Selecting a crystal by formation energy from crystals of four elements

Among 8 crystals of four elements, which one reaches a formation energy of -0.62 eV/atom within 0.10 eV/atom? PBEsol calculations in VASP 6.6.1 test one candidate at a time. From earlier calculations, the candidates have the following values of volume per atom:

\begin{tabular}{lrr}
\hline
candidate & structure & volume per atom (Å³) \\
\hline
Zn4CdCoAu2 & R-3m & 14.775 \\
Ga4InSbP4 & R3m & 22.767 \\
Al2GaBN4 & Pmm2 & 9.425 \\
Sr2HfTiO6 & Pmm2 & 12.910 \\
Sr2CeWS6 & P4/mmm & 24.386 \\
Hg4Te2SeS & R3m & 30.840 \\
VInCd2O6 & C2/m & 11.633 \\
ScAlGa2O6 & R3 & 9.851 \\
\hline
\end{tabular}

The search is guided by a trend seen in earlier results for crystals of four elements: where the volume per atom is larger, the formation energy is mostly higher as well. The calculation for Sr2HfTiO6 comes first and yields -3.36 eV/atom. The value is too low. With a larger volume per atom of 30.840 Å³, Hg4Te2SeS is next and gives -0.14 eV/atom. The result is too high. A crystal with a smaller volume per atom follows, Sr2CeWS6 at 24.386 Å³, and gives -1.24 eV/atom. After three runs, no crystal has been found. The results and the guiding rule place the volume per atom of the wanted crystal between 24.386 Å³ and 30.840 Å³. None of the remaining candidates has a volume per atom in this interval. The nearest value, -0.14 eV/atom, belongs to Hg4Te2SeS.